### Worked example: which of the crystals that contain gallium has the wanted formation energy

Exercise: search 9 crystals that contain gallium for a formation energy of -0.43 eV/atom. The tolerance is 0.05 eV/atom. We calculate one candidate at a time with PET-OMat-S in UPET. Earlier calculations give the mean nearest-neighbour distance of each candidate. The table below lists these values.

| candidate | structure | mean nearest-neighbour distance (Å) |
|---|---|---|
| ScGaSb2 | C222_1 | 2.8492 |
| Ga2InBi3 | I-4m2 | 2.8387 |
| Ga4Sb3As | P-43m | 2.5964 |
| Y2ScGaN4 | P-42m | 2.1131 |
| YGaN2 | P3m1 | 2.0455 |
| Ga2In2Bi3As | Pmm2 | 2.7598 |
| ScAl2GaN4 | Pm | 1.9271 |
| Ga4In2As3P3 | P3m1 | 2.4792 |
| Li2AlGaTe4 | I-4 | 2.6823 |

For crystals that contain gallium, earlier results link the mean nearest-neighbour distance to the formation energy. A larger mean nearest-neighbour distance mostly comes with a higher formation energy. The search follows this trend.

1. First we take Li2AlGaTe4. Its formation energy is -0.68 eV/atom.
2. We are below the target. We therefore move to a larger mean nearest-neighbour distance. The candidate ScGaSb2 has 2.8492 Å and gives -0.43 eV/atom.

The value matches the target within the tolerance. This crystal is the one sought, found after two runs.